Finding the uniaxial strain along z that gives MgTe (wurtzite) a chosen shortest interatomic distance

Our target is a shortest interatomic distance of 2.815 Å for MgTe (wurtzite), within 0.001 Å. We vary the uniaxial strain along z and calculate each setting with PBE in the unnamed plane-wave code. The answer has to come from a fixed set of settings, because runs are possible only at -1.8, -1.2, -0.6 and 0 %.

At 0 %, our first run yields 2.818 Å. So far the result is too high. We know that stretching a crystal usually moves its atoms apart. This points us to -1.2 %, and the run there gives 2.808 Å.

A linear estimate from the last two runs points to about -0.36 %. We run at -0.6 %, the closest setting we have, and get 2.813 Å. Settings -0.6 % and 0 % are neighbours, and their results bracket 2.815 Å. Neither result is close enough. We report -0.6 % as the closest, at 2.813 Å, and a linear interpolation puts the target near -0.36 %.